**Crystals that contain titanium: search for a given formation energy**

To find which of 11 crystals that contain titanium reaches a formation energy of −2.7539 eV/atom within 0.0800 eV/atom, we ran LDA calculations in CP2K, one candidate at a time. Earlier calculations had given the mean nearest-neighbour distance for every candidate, as shown in the following table.

```
candidate           mean nearest-neighbour distance (Å)
TiMoTe2Se2 (Pm)                                  2.5785
Ti3MoSi4 (Pmmm)                                  2.5383
Ti2GeO6 (C222)                                   1.7474
TiZn2SnO6 (R3)                                   1.9409
TiBrO (Pmmn)                                     2.1660
TiGe2 (Fddd)                                     2.5775
TiAl3N4 (P-43m)                                  1.8967
TiS (NiAs type)                                  2.4277
ZrTiN2 (C2/m)                                    2.1322
TiAlN2 (P4/mmm)                                  2.0451
Ti3GeC2 (P6_3/mmc)                               2.1816
```

The choice followed earlier results for crystals that contain titanium, in which a larger mean nearest-neighbour distance was mostly accompanied by a higher formation energy.

For Ti3GeC2, the first candidate, the result was −0.9577 eV/atom. The value was above the target. We moved to a smaller mean nearest-neighbour distance and took Ti2GeO6 (1.7474 Å), which gave −2.7336 eV/atom. It was within the tolerance, so this crystal was the one sought and the search stopped.